## Screening crystals that contain gallium for a target band gap

We search 12 crystals that contain gallium for a band gap of 1.8 eV, within 0.1 eV. One candidate is calculated at a time, with PBEsol+D3 in PySCF 2.15.1. The crystal structures were relaxed with PBEsol before these calculations.

Candidates and their known mean atomic mass:

| candidate | structure | mean atomic mass (u) |
|---|---|---|
| GaAlN2 | P-4m2 | 31.2 |
| GaIn3Sb4 | P-43m | 112.7 |
| Al2Ga2As3P | Pm | 56.1 |
| GaAlAs2 | Pmn2_1 | 61.6 |
| GaAlP2 | Pmn2_1 | 39.7 |
| GaInSb2 | P-4m2 | 107.0 |
| GaN | wurtzite | 41.9 |
| Ga4SbAs3 | Pmm2 | 78.2 |
| AlGaAsP | Pm | 50.7 |
| GaAlAs2 | P-4m2 | 61.6 |
| GaN | rock salt | 41.9 |
| Al2GaAs2P | P3m1 | 50.8 |

For crystals that contain gallium, earlier results link the two properties. Those with a higher mean atomic mass mostly have a smaller band gap. The next candidate is chosen on this basis. The first candidate is AlGaAsP. Its band gap comes out as 1.2 eV. This falls short. The next candidate, GaAlN2, has a lower mean atomic mass of 31.2 u. Its result is 2.8 eV. Too high. We pick a candidate with a higher mean atomic mass, GaN (wurtzite) (41.9 u). The result is 1.8 eV. This is the crystal the search looked for.